Using MACE-MPA-0 in MACE 0.3.16, I searched for the biaxial strain in the (001) plane at which PtGe (Pnma) has a volume per atom of 16.871 Å³, with a tolerance of 0.020 Å³. The calculations were limited to the settings -0.8, 0, +0.8 and +1.6 %. Any answer therefore refers to one of these values rather than to a point in between.

Starting at 0 % gives a value of 16.777 Å³. It is known that stretching a crystal usually gives it more volume. As the result up to this point was too low, this pointed towards +0.8 %, which gave 16.880 Å³.

This lies close enough to the target of 16.871 Å³, and the search was therefore stopped after two runs. Interpolation between the runs places exactly 16.871 Å³ at about +0.730 %.